## Searching over the strain along [010] under uniaxial stress for a target mean nearest-neighbour distance in CaHfPd4P4 (C2/m)

This section shows how the strain along [010] under uniaxial stress needed for a mean nearest-neighbour distance of 2.4117 Å in CaHfPd4P4 (C2/m) can be found by calculation. We accept a deviation of 0.0010 Å and use PBE in VASP. It should be kept in mind that runs are possible at -1, 0, +1 and +2 % and at no other settings.

We begin at -1 % and obtain 2.4051 Å.

Our result is too low, and we use what is known to decide the next step. As stretching a crystal usually moves its atoms apart, the appropriate setting is 0 %. With it we obtain 2.4114 Å.

The result meets the target of 2.4117 Å within the tolerance, and no further runs are needed.